Adjusting pressure to reach a target elastic constant C11 for TiAl3 (I4/mmm)

Search over pressure for TiAl3 (I4/mmm): the elastic constant C11 should come to 219 GPa within 2 GPa. Calculations: PBEsol, VASP 6.6.1. Only the settings 0, 1.5, 3 and 6 GPa are open for runs.

Initial setting 0 GPa gives 202 GPa. The first run used a setting at one end of the available range, and its value came out too low. Only settings on one side remain, so the next run uses 3 GPa. It gives 218 GPa. This is within the tolerance, so the search ends.